We search 11 crystals that contain zirconium for a formation energy of -1.07 eV/atom, within 0.06 eV/atom. Candidates are calculated one by one with r2SCAN+SOC in the unnamed code. We already know the volumes per atom from earlier calculations. They are:

```
candidate,structure,volume per atom (Å³)
ZrHfNbN3,P3m1,11.4
Zr3MoSi2,Fmm2,17.8
Zr3Mo2,R-3m,19.7
Zr4Ti4Ag3Au,I4mm,19.1
ZrTa3C4,Pmmm,11.5
ZrHf2VN4,P3m1,11.0
ZrTaAlC,P6_3mc,15.6
ZrHfTa2Si2,Fmm2,17.2
ZrTaCN,R3m,11.7
ZrTaC2,P-3m1,12.0
ZrTiC2,P-3m1,11.6
```

Among crystals that contain zirconium, those with a larger volume per atom mostly have a higher formation energy, according to earlier results. The search follows this.

Starting with ZrHfTa2Si2, we obtain -0.71 eV/atom. This lies above the target. We move to a smaller volume per atom and pick ZrTaAlC (15.6 Å³). It gives -0.71 eV/atom. We need to come down, so we choose ZrTaC2, whose volume per atom is smaller, at 12.0 Å³. This gives -0.90 eV/atom. That is too high. So we take a crystal with a smaller volume per atom: ZrHfNbN3, at 11.4 Å³. It gives -1.65 eV/atom. With a straight line through the last two results, we expect the target near a volume per atom of 11.9 Å³. We take ZrTaCN (11.7 Å³) and get -1.26 eV/atom. No crystal was found. Judging by the results and the search rule, the wanted volume per atom lies between 11.7 Å³ and 12.0 Å³. Every untried candidate falls outside this window. The nearest value came from ZrTaC2, with -0.90 eV/atom.